For AlN (wurtzite), the share of Al replaced by Zn is to be found at which the maximum gap near the Fermi level comes to 4.1 eV ± 0.1 eV. Each setting is calculated with PBEsol in VASP. Within this protocol, a run can be made at each of 0, 5.56, 12.5 and 25 %, and at no setting outside this list.

At 25 %, the starting point, the calculation gives 2.9 eV. At the outer end of the range, the first run fell short of the target. This leaves one direction open, and the protocol continues with 12.5 %. The value obtained there is 3.5 eV.

Assuming a straight-line dependence through the last two runs, the target would be met at about 0.0 %. At 0 %, the nearest available setting, the result is 4.1 eV. With this the target of 4.1 eV is met within the tolerance, and the search is complete.